The question was which of 13 crystals of four elements reaches an effective electron mass of 0.61 mₑ within 0.04 mₑ, and we answered it by calculating one candidate at a time with r2SCAN in VASP. For each candidate the band gap is already known from earlier calculations:

```
candidate    structure  band gap (eV)
Sc3Al2BN6         P3m1          3.053
ZrSnPb2O6          R3m          3.482
Li4SeSO8           P-1          5.261
Mg5Zn3Se4S4         Cm          2.484
CaMg2SbN        P4/mmm          0.465
Sc6AlGaN8           C2          0.894
LuAlGa2Se6          R3          0.773
Y2ScInO6            R3          4.488
AlIn4SbAs4          Cm          0.379
ZnHg2PbTe4         R3m          0.488
Ti2SiGeO8         C2/m          1.588
ZrHf2SiO8        P-42m          4.381
Sr2AlBiO6        Fm-3m          0.661
```

Earlier results for crystals of four elements show that those with a larger band gap mostly have a larger effective electron mass, which guides the choice among these candidates.

We started with Sr2AlBiO6, which gives 0.21 mₑ.

Too low, so a larger band gap was needed next. Ti2SiGeO8, with a band gap of 1.588 eV, yields 0.74 mₑ.

A straight line through the last two results puts the target at a band gap of about 1.361 eV. Of the remaining candidates, Sc6AlGaN8 (0.894 eV) comes nearest, and it gives 0.34 mₑ.

Taken together, the results so far and the rule guiding the search place the wanted crystal at a band gap between 0.894 eV and 1.588 eV, but none of the remaining untried candidates falls in that range. The closest result was that of Ti2SiGeO8, at 0.74 mₑ, so the search ends here after three runs without a match.